## RbN2 (I4/mmm): reaching a target Fermi velocity by varying the biaxial strain in the (100) plane

The aim is a Fermi velocity of 3.36 ×10⁵ m/s for RbN2 (I4/mmm), within 0.01 ×10⁵ m/s, by changing the biaxial strain in the (100) plane. Each setting was calculated with PBEsol, using VASP. Since the calculations can only be done at -1.5, -0.75, 0, +0.75 and +1.5 %, the question really comes down to which of these settings gets closest.

At 0 %, the starting point, the result is 3.41 ×10⁵ m/s.
This is above the target. With only one point it is not clear in which direction to move, so I tried -1.5 % next, which gives 3.54 ×10⁵ m/s.
The last two points, joined by a straight line, hit the target at about +0.58 %. The nearest setting to that is +0.75 %, which comes out at 3.36 ×10⁵ m/s.
This is close enough to the target of 3.36 ×10⁵ m/s, and the search ends after three runs.